To find which of 10 sheets that contain germanium has a band gap of 0.661 eV within 0.040 eV, I calculated the candidates one by one using SIESTA at the LDA level.

The table below lists the mean nearest-neighbour distance of each candidate, taken from earlier calculations.

| candidate | form | mean nearest-neighbour distance (Å) |
|---|---|---|
| GeSb2Te2Se2 | 2 layers | 2.8600 |
| Ge2P2Te | single layer | 2.4227 |
| GeS | single layer | 2.3900 |
| GeSe | single layer | 2.5393 |
| GeSnSe2S2 | 2 layers | 2.5251 |
| GePbSe2S2 | single layer | 2.5337 |
| GeTe | single layer | 2.7221 |
| ScGe2SbSe5 | 2 layers | 2.7342 |
| GeSnBi4Se8 | single layer | 2.8223 |
| Ge2SeS | single layer | 2.4652 |

Earlier results show a tendency among sheets that contain germanium: a larger mean nearest-neighbour distance mostly goes with a smaller band gap. This served as a guide for the choice.

A first calculation for GeSe gave 0.974 eV. To bring the value down, I chose GeTe, whose mean nearest-neighbour distance is larger at 2.7221 Å. Its result was 0.670 eV. With this result inside the tolerance, this crystal is the one sought, found after two runs.